At which number of layers does the ionisation energy of MoSe2 (P6_3/mmc) reach 5.158 eV, within 0.020 eV? This was determined with r2SCAN calculations in VASP. Before these calculations, the structures had been relaxed with PBE+D3(BJ). Runs are restricted to 1, 2, 3 and 5 layers.

The first run, at 2 layers, gives 5.248 eV. With the result too high and no direction yet known, a second calculation at 5 layers gives 5.114 eV.

Somewhere between 2 layers and 5 layers the target must be reached, and a run at 3 layers gives 5.157 eV. This lies within the tolerance, so the search ends here.